I look for a band gap of 3.275 eV, within 0.100 eV, among 9 crystals that contain zinc. Each candidate is calculated separately with PBEsol in CP2K. The geometries come from an earlier r2SCAN relaxation. I already have the mean atomic mass for each candidate. It is listed here:

```
candidate,structure,mean atomic mass (u)
Zn2CdO3,I4/mmm,48.5
BaZnF4,Cmc2_1,46.5
Zn2PbN2,P2/m,73.2
ZrZnN2,P3m1,46.2
ZnF2,rutile,34.5
CaZn2P2,P-3m1,46.6
ZnCu2O4,I4_1/a,36.6
ZnSnAsP,I2_12_12_1,72.5
Cu2ZnSnSe4,I-4,78.4
```

I rely on a trend seen in earlier results for crystals that contain zinc: a higher mean atomic mass usually means a smaller band gap.

I start with Zn2CdO3. Its band gap comes out at 0.000 eV. Too low a result was obtained, and the next candidate, ZnF2, was picked for its lower mean atomic mass of 34.5 u. Its result is 3.216 eV. That matches 3.275 eV, so the search ends here.